Using PBEsol in GPAW 26.7.0, candidates from 10 point defects in crystals that contain oxygen are calculated one after another until one has a change in volume per atom of 0.93 %, within 0.20 %.

For each candidate, the distance to the site's neighbours from earlier calculations is as follows.

```
candidate,crystal structure,defect,mean distance to neighbours (Å)
CuRhO2,R-3m,"Pb-doped, cell of 28 atoms",2.351
Ba2LaNbO6,C2/m,8.33% Cl,2.619
AlInCdO4,R3m,"Cl-doped, cell of 28 atoms",2.422
Ta2O5,Cmmm,"20% N, +0.8% biaxial strain in the (001) plane",1.921
ScTaO4,Pc,12.5% N,2.195
ZrO2,P4_2/nmc,"N-doped, cell of 24 atoms",2.082
ZrHfO4,P2_1/m,12.5% F,2.223
BaTiO3,Pmm2,"16.7% C, +1.5% biaxial strain in the (100) plane",2.132
CdO,zinc blende,"Mg-doped, cell of 32 atoms",1.990
W3MoO12,Pmm2,"Ta-doped, cell of 32 atoms",1.934
```

Earlier results for point defects in crystals that contain oxygen show that those with a larger distance to the site's neighbours mostly have a larger change in volume per atom. This guides the choice here.

The search starts with BaTiO3 with 16.7% C, which gives 4.02 %.

That is too high, so a crystal with a smaller distance to the site's neighbours is next: Ta2O5 with 20% N, at 1.921 Å. It gives 0.72 %.

The last two results, on a straight line, call for a distance to the site's neighbours near 1.934 Å. Ta-doped W3MoO12 comes closest with 1.934 Å and gives 1.03 %.

The match to 0.93 % identifies this crystal as the one sought. Three runs were made in all.